**A screen of crystals that contain hafnium for a chosen bulk modulus**

Which of 9 crystals that contain hafnium has a bulk modulus of 252 GPa, within 7 GPa? Candidates were calculated one after another with SevenNet-0 in SevenNet. Earlier calculations provide the mean nearest-neighbour distance for every candidate, as given below.

```
candidate            mean nearest-neighbour distance (Å)
Hf3Ta9In10 (C2/m)                                 2.8748
Hf2Sn2SeS7 (Cm)                                   2.5744
ZrHf3Se8 (P-4m2)                                  2.7302
Zr2Hf2NbN5 (R3m)                                  2.2457
HfTiTaNbB8 (Pmmm)                                 1.9885
HfVN2 (P-6m2)                                     2.1548
Zr3Hf2Ti2N7 (C2/m)                                2.2046
Ba3Zr2HfO9 (P4/mmm)                               2.2862
ZrHfRe2Si2 (Pm)                                   2.5855
```

The choice of the next candidate was based on earlier results for crystals that contain hafnium, in which a larger mean nearest-neighbour distance mostly accompanies a lower bulk modulus. The first candidate, Hf3Ta9In10, gives a bulk modulus of 123 GPa. With the value below the target, we turned to Hf2Sn2SeS7, whose mean nearest-neighbour distance is smaller at 2.5744 Å, giving 35 GPa. The result for Hf2Sn2SeS7 moved away from the target, contrary to the rule of thumb, so the mean nearest-neighbour distance is evidently not the only factor. The search continues. Being too low, the value calls for a smaller mean nearest-neighbour distance. For HfTiTaNbB8, with 1.9885 Å, the result is 272 GPa. With the value above the target, we turned to HfVN2, whose mean nearest-neighbour distance is larger at 2.1548 Å, giving 254 GPa. Since its value matches the target of 252 GPa within the tolerance, this crystal is the one that was looked for.